Picking a crystal from crystals that contain copper by its minimum direct gap

In this example we had 11 crystals that contain copper and wanted to find one with a minimum direct gap of 2.9 eV, within 0.1 eV. We calculated the minimum direct gap with PBEsol+U in VASP 6.6.1, one candidate at a time. As a first step, done beforehand, the crystal structures had been relaxed with r2SCAN.

We already had the mean atomic mass of all candidates, as shown in the table below.

| candidate | mean atomic mass (u) |
|---|---|
| Cu2SiSe3 (Cc) | 65.35 |
| AlInCu2Te4 (I-4) | 97.41 |
| CuBiF4 (R-3m) | 58.09 |
| Cu2GeTeS2 (Imm2) | 65.24 |
| CuPN2 (I-42d) | 30.63 |
| CsCuO (I4/mmm) | 70.82 |
| KCuO (I4/mmm) | 39.55 |
| RbCuO (I4/mmm) | 55.00 |
| NaCuO (I4/mmm) | 34.18 |
| Cu2O (Pn-3m) | 47.70 |
| CuSbF4 (R-3m) | 43.55 |

Our choice was guided by earlier results for crystals that contain copper. In those, a higher mean atomic mass had mostly come with a smaller minimum direct gap. The search started with CuBiF4. The calculation gave 2.7 eV. Too low. We moved to a crystal with a lower mean atomic mass and chose RbCuO, at 55.00 u. Its result was 1.6 eV. The result for RbCuO moved away from the target, against the rule of thumb. So the mean atomic mass was not all that mattered. We continued the search. We were below the target. Following the rule of thumb, we tried CuPN2, whose mean atomic mass of 30.63 u is lower. The result was 2.8 eV. Its result fell within the tolerance of the target, and we ended the search after three runs.